### Identifying a crystal with a specified density among crystals that contain silicon

A search was undertaken among 15 crystals that contain silicon for a density of 5.0 g/cm³, within 0.3 g/cm³. Candidates are treated individually, with PBE in GPAW. For all candidates the mean atomic mass is available in advance. The values are as follows.

\begin{tabular}{lrr}
\hline
candidate & structure & mean atomic mass (u) \\
\hline
Si3CO8 & Fmm2 & 18.69 \\
SiGeSn2S8 & C2 & 49.55 \\
Si5SnC6 & P31m & 27.60 \\
Si3GeO8 & Cmmm & 23.74 \\
SiGeSnAs4 & P2 & 74.16 \\
LaPt2SiGe & P4/nmm & 125.96 \\
HfTi3Si4 & Pmc2\_1 & 54.30 \\
Hf2SiC & Pmmn & 99.27 \\
HfSiSn2O8 & P-1 & 47.67 \\
Sr6SiGeO2 & Pmma & 65.84 \\
HfTaV2Si4 & Pmmm & 71.71 \\
Co2Si & antifluorite & 48.65 \\
Si2Ge3Sn2C & Fmm2 & 65.44 \\
LaMnSi2 & Cmcm & 62.50 \\
Si3Pb5C4 & Pm & 97.36 \\
\hline
\end{tabular}

Within crystals that contain silicon, earlier results suggest that the density is mostly higher where the mean atomic mass is higher. The candidates are chosen with this in mind. The search started from Sr6SiGeO2, for which the calculated density is 4.2 g/cm³. Because the result is too low, a candidate with a higher mean atomic mass followed, namely SiGeSnAs4 with 74.16 u. The calculated value is 4.9 g/cm³. This identifies the crystal sought, and no further candidates need to be examined.